**Searching among crystals of space group C222 for a given bulk modulus**

The search looks among 11 crystals of space group C222 for one with a bulk modulus of 55 GPa, to within 5 GPa. Candidates are calculated one after the other with PBEsol in the unnamed code. The table below lists the volume per atom of every candidate, taken from earlier calculations.

| candidate | volume per atom (Å³) |
|---|---|
| NiCuSn8 | 22.74 |
| Sn9Pb3O16 | 17.43 |
| Ti2TaSi6 | 13.97 |
| AuPdSn8 | 24.17 |
| Ti2NbGe6 | 15.59 |
| TiNb2Si6 | 14.20 |
| Zr3HfO8 | 14.12 |
| V2Zn5Pt | 13.75 |
| Ta2NbSi2Ge4 | 15.32 |
| GaInSb2 | 24.82 |
| Zr2HfTiO8 | 13.39 |

For crystals of space group C222, earlier results suggest that the bulk modulus is mostly lower where the volume per atom is larger. The choice of candidates follows this trend. Starting with TiNb2Si6, the bulk modulus comes out at 177 GPa. Too high, so AuPdSn8 is tried next, with a larger volume per atom of 24.17 Å³. Its result is 65 GPa. That is too high, so a crystal with a larger volume per atom comes next: GaInSb2, whose volume per atom is 24.82 Å³. It gives 57 GPa. This crystal is the one that was looked for, so the search ends after three runs.